The task is to identify, from 11 crystals that contain chlorine, a crystal whose volume per atom equals 39.477 Å³ within 0.900 Å³. I proceed candidate by candidate, calculating the volume per atom with LDA in VASP 6.6.1. The following table shows the mean atomic mass for each candidate, known in advance.

```
candidate            mean atomic mass (u)
Rb2LiBiCl6 (P4/mmm)                 59.96
K5SCl3 (P-62m)                      37.10
CaLi6Cl8 (Fm-3m)                    24.35
Li6NiCl8 (Fm-3m)                    25.60
Na4BrCl3 (Pmmm)                     34.78
WClO2 (P4/mmm)                      62.82
YBiCl2O2 (P2_1/m)                   66.80
Hg2AsCl (R3m)                      127.89
CaClF (P4/nmm)                      31.51
CsPbIBrCl (Pmmm)                   116.47
KTlTeCl6 (F-43m)                    64.86
```

Among crystals that contain chlorine, a higher mean atomic mass has mostly gone together with a larger volume per atom in earlier results, and I let this guide my choice. I began with WClO2, for which the volume per atom comes out as 17.013 Å³. The result is below the target. Moving to a higher mean atomic mass, I took CsPbIBrCl, at 116.47 u, which gives 39.773 Å³. I stop here, since this crystal meets the target of 39.477 Å³.